We sought, among 10 crystals of space group C2/m, a crystal with a band gap of 1.175 eV, within 0.100 eV. The band gap was calculated for one candidate at a time with SCAN+rVV10 in VASP. For all candidates, the mean atomic mass is available beforehand, as listed below.

\begin{tabular}{lr}
\hline
candidate & mean atomic mass (u) \\
\hline
HfTeSe & 128.35 \\
CdPbS2 & 95.93 \\
In2Ge2O7 & 44.26 \\
Bi2Te2O & 137.83 \\
Sb2Te2Se3 & 105.09 \\
Cd2HgC3N6 & 45.46 \\
Mg2GeSnO6 & 33.59 \\
Mg2SiGeO6 & 24.53 \\
Mg2TiGeO6 & 26.51 \\
CdHg2C3N6 & 52.81 \\
\hline
\end{tabular}

The choice of the next candidate draws on earlier results for crystals of space group C2/m, in which a higher mean atomic mass was mostly accompanied by a smaller band gap.

We began with Mg2SiGeO6, obtaining a band gap of 4.480 eV.

Since the result is too high, a candidate with a higher mean atomic mass was selected, namely HfTeSe (128.35 u), which gives 0.000 eV.

Joining the last two points by a straight line suggests a mean atomic mass of roughly 101.12 u. We therefore calculated Sb2Te2Se3 (105.09 u), the closest of those left, obtaining 0.562 eV.

This is too low, so a crystal with a lower mean atomic mass was chosen next: CdPbS2, with a mean atomic mass of 95.93 u. It gives 0.880 eV.

Since the result is too low, a candidate with a lower mean atomic mass was selected, namely CdHg2C3N6 (52.81 u), which gives 1.205 eV.

This is the crystal sought, identified after five runs.